Which crystal has an elastic constant C44 of 161 GPa, within 3 GPa? There are 11 crystals that contain tantalum to choose from. We calculate the elastic constant C44 for one at a time, with PET-OMat-S in UPET 0.3.1. We already know the formation energy of every candidate from earlier calculations. The values are as follows.

```
candidate    structure  formation energy (eV/atom)
TaNbCrN3          P3m1                       -0.77
TaCo6Mo         P4/mmm                       -0.13
Ti2TaNbCo8        P3m1                       -0.25
Ta3VCrC5           R3m                       -0.41
HfTaNb4N6         P3m1                       -1.07
TaW2Si3Ge3        I4mm                       -0.16
TiTaCo3Ru3        P4mm                       -0.20
HfTaC2          P4/mmm                       -0.85
TiTa2Nb2N5        R-3m                       -1.10
TiTa2Nb2WN6        P-6                       -1.05
Ta2Cu3          I4/mmm                        0.11
```

To choose, we look at earlier results for crystals that contain tantalum. There, a lower elastic constant C44 mostly goes with a higher formation energy.

For Ta3VCrC5, the first candidate, we get 190 GPa. This is too high. So we pick a crystal with a higher formation energy: TaCo6Mo, with -0.13 eV/atom. It gives 162 GPa. So this is the crystal we wanted. The search took two runs.